Using r2SCAN in the unnamed plane-wave code, I calculate the mean nearest-neighbour distance of one candidate at a time until one of 14 crystals that contain lithium reaches 2.35 Å, within 0.04 Å.

For every candidate I already know the mean atomic mass, as the following table shows.

| candidate | structure | mean atomic mass (u) |
|---|---|---|
| Ca3LiMgB3N6 | R-3m | 19.1 |
| LiIn5Se8 | F-43m | 86.6 |
| Li2Nb2PbO7 | I4/mmm | 43.2 |
| Li2NbVO6 | R-3 | 25.4 |
| Li2In | Cmcm | 42.9 |
| LiCoF4 | P2_1/c | 23.6 |
| SrLi2SnS4 | I-42m | 43.6 |
| LiLaGe | P6_3mc | 72.8 |
| NaLiTaNbO6 | R3 | 40.0 |
| Rb2LiSbI6 | Fm-3m | 106.1 |
| LiCuCl2 | R-3m | 35.3 |
| KLiTa2O6 | R32 | 50.4 |
| Li4Ag2BiSb | P-4m2 | 71.8 |
| LiAu2As2 | I4/mmm | 110.1 |

For crystals that contain lithium, earlier results suggest that the mean nearest-neighbour distance is mostly larger where the mean atomic mass is higher. I let this guide the search. The first candidate is LiLaGe. Its mean nearest-neighbour distance comes out as 2.82 Å. That is too high, so I turn to a crystal with a lower mean atomic mass: Li2In, whose mean atomic mass is 42.9 u. It gives 2.82 Å. Since the value is too high, I choose a crystal with a lower mean atomic mass, namely LiCoF4 at 23.6 u. Its result is 1.90 Å. If I draw a straight line through the last two results, the target falls at a mean atomic mass of about 33.0 u. The closest remaining candidate is LiCuCl2, at 35.3 u, and it yields 2.55 Å. The linear estimate from the last two results is a mean atomic mass of about 31.7 u. Among the remaining crystals, Li2NbVO6 with 25.4 u is nearest, and its result is 1.91 Å. Here the search comes to an end with no crystal found. Everything I have computed, read together with the rule I followed, points to a mean atomic mass between 25.4 u and 35.3 u. None of the candidates I have left untried lies there. The closest value came from LiCuCl2, with 2.55 Å.